Among 16 crystals that contain gallium, a crystal with a longitudinal speed of sound of 9.33 km/s, within 0.20 km/s, was sought. Candidates were calculated one after another with PET-MAD-S 1.6+D3(BJ) in UPET. Earlier calculations had provided the mean nearest-neighbour distance for every candidate. These values are given in the following table.

```
candidate            mean nearest-neighbour distance (Å)
Ga3In2As4P (R3m)                                    2.45
GaBN2 (P-4m2)                                       1.70
Ga2InSbAs2 (P3m1)                                   2.53
AlGaInAs3 (P3m1)                                    2.47
AlGa3In2As5P (P1)                                   2.45
GaInP2 (P-4m2)                                      2.41
AlGa3Bi2As2 (Cm)                                    2.52
Sc5GaN6 (C2/m)                                      2.19
Ga4SbAsP2 (I-4)                                     2.40
Sc2Al2GaN5 (R-3m)                                   2.10
GaAlP2 (P3m1)                                       2.35
GaInAg2Se4 (I-4)                                    2.49
GaSb (zinc blende)                                  2.64
AlGa3Sb3As (R3m)                                    2.57
Al3GaIn4Sb8 (I-4m2)                                 2.70
AlGaIn2S6 (R3)                                      2.44
```

Among crystals that contain gallium, earlier results had shown that a larger mean nearest-neighbour distance was mostly accompanied by a lower longitudinal speed of sound. I used this to choose the next candidate. The first candidate was Ga4SbAsP2, whose longitudinal speed of sound came out as 5.01 km/s. The value fell short of the target, and Sc2Al2GaN5, whose mean nearest-neighbour distance of 2.10 Å was smaller, was calculated next. It gave 9.73 km/s. The last two results, joined by a straight line, pointed to a mean nearest-neighbour distance of about 2.13 Å. The nearest remaining candidate, Sc5GaN6 with 2.19 Å, gave 9.24 km/s. It was thus the crystal the search had aimed at, and no further candidates were examined.